### Effective hole mass across crystals that contain gallium

Which of 11 crystals that contain gallium gives an effective hole mass of 1.1 mₑ? We accept results within 0.1 mₑ. Calculations use PBE in SIESTA, one candidate at a time.

For each candidate, the minimum direct gap is known from earlier calculations. The table lists these values.

```
candidate    structure  minimum direct gap (eV)
ScGa2N3             Cm                      2.0
SrScGaO4          I4mm                      3.5
GaInP2           P-4m2                      0.8
GaAlP2             R3m                      1.8
Sc5GaN6           C2/m                      0.8
Y2Sc3Ga2N7        Imm2                      0.9
GaBiO3            R-3c                      2.4
ZnAlGaO4           R3m                      1.9
AlGaAg2S4          I-4                      1.5
ScGaIn2O6           R3                      2.3
Y2AlGaIn2N6         Pm                      1.3
```

For crystals that contain gallium, earlier results link minimum direct gap and effective hole mass. A larger minimum direct gap usually means a larger effective hole mass. The choice follows that link.

The search begins with GaInP2, which gives 0.2 mₑ. Below target. The next choice is ScGa2N3, with a larger minimum direct gap of 2.0 eV. Its result is 0.8 mₑ. The last two results suggest, by a straight line, a minimum direct gap of about 2.6 eV. Among those left, GaBiO3 is nearest with 2.4 eV. It yields 1.0 mₑ. This crystal matches the target within the tolerance. The search is done.